Among 13 crystals of space group Fm-3m, we look for one with a density of 11.6 g/cm³, within 0.3 g/cm³. The density is calculated for one candidate at a time with PBEsol in Quantum ESPRESSO. Each candidate comes with a known mean atomic mass, as listed here.

```
candidate   mean atomic mass (u)
K3Ba                        63.7
SrHf2PbO6                   74.8
Sr2CaWO6                    49.5
FeW3                       151.8
ZrC12                       18.1
Rb2GaAuCl6                  65.0
Rb2KFeF6                    38.0
Cr3W                        85.0
V3Fe                        52.2
Sr2GaBiO6                   55.0
Ag2SiF6                     39.8
Rb2NaInF6                   42.3
Ba2LaPO6                    54.1
```

Earlier results for crystals of space group Fm-3m show that those with a higher mean atomic mass mostly have a higher density as well. This trend guides the choice among the candidates. The calculation for V3Fe, the first candidate, gives 7.3 g/cm³. This is too low, so the next candidate should have a higher mean atomic mass: Cr3W, with 85.0 u. It gives 11.4 g/cm³. With 11.4 g/cm³, Cr3W meets the target of 11.6 g/cm³. The search took two runs.